**A target longitudinal speed of sound among crystals that contain cadmium**

We search 9 crystals that contain cadmium for one with a longitudinal speed of sound of 5.208 km/s, within 0.100 km/s. One candidate at a time is calculated with MACE-MPA-0 in MACE 0.3.16. For every candidate, the mean atomic mass is already known. It is listed in the table below.

| candidate | mean atomic mass (u) |
|---|---|
| CdS (zinc blende) | 72 |
| MgCdGe2As4 (I-4) | 73 |
| Mg2CdPb (Pmm2) | 92 |
| AlCd2Pd (Pm) | 90 |
| Ca5CdO6 (Cm) | 34 |
| CdIrO3 (Cmcm) | 71 |
| HfCd4SiO8 (P2/m) | 56 |
| MgCdO2 (P3m1) | 42 |
| Mg4CdO5 (R-3m) | 29 |

Among crystals that contain cadmium, a higher mean atomic mass mostly goes with a lower longitudinal speed of sound, as earlier results show. We use this to choose among the candidates.

We start with CdS, which gives 3.926 km/s. This is too low, so the next candidate should have a lower mean atomic mass. We take HfCd4SiO8, whose mean atomic mass is 56 u. It gives 5.185 km/s. This crystal meets the target of 5.208 km/s within the tolerance. The search ends here, after two runs.